We wanted to find the biaxial strain in the (0001) plane at which KYS2 (R-3m) had a band gap of 3.63 eV, give or take 0.02 eV. For that we ran HSE06@PBE in GPAW. The geometries came from an earlier relaxation with PBE. Only the settings -3, -1.5, 0, +1.5 and +3 % are admissible for the calculations.

Our first try was at 0 %, which came out at 3.45 eV. Since the result was too low and one run said nothing about the direction, the next run went at -3 %. It came out at 3.21 eV. That was the wrong way. The next run was at +3 %, on the opposite side, and came out at 3.63 eV. So we had hit the target within the tolerance and stopped.